### Finding a target effective electron mass among crystals of space group Imma

There are 11 crystals of space group Imma to choose from, and the goal is an effective electron mass of 1.0 mₑ within 0.1 mₑ. Candidates are calculated in turn with r2SCAN in VASP.

Earlier calculations already provide the band gap of all candidates:

```
candidate,band gap (eV)
HfSnS4,0.75
K2Mg2SbAs,1.79
TiSnS4,0.29
ScAlO3,4.00
ZrSnS4,0.68
BaTi2SnO7,1.70
ZnAlInO4,2.77
SrPbO3,0.64
BaSrCl2F2,6.20
CsSnI2Br,0.46
Hf2GeN4,1.36
```

The choice follows a trend seen in earlier results for crystals of space group Imma: those with a larger band gap mostly have a larger effective electron mass as well.

The first candidate is HfSnS4, with an effective electron mass of 0.2 mₑ. That is too low, so the next pick has a larger band gap: ScAlO3, with 4.00 eV. It gives 1.6 mₑ. Linearly, the last two results point to a band gap near 2.61 eV. The next candidate is ZnAlInO4, whose band gap of 2.77 eV is nearest, and it gives 0.3 mₑ. No hit this time. The computed values point to a band gap between 2.77 eV and 4.00 eV for the crystal we are after, and no remaining candidate sits in that range. ScAlO3 came closest with 1.6 mₑ.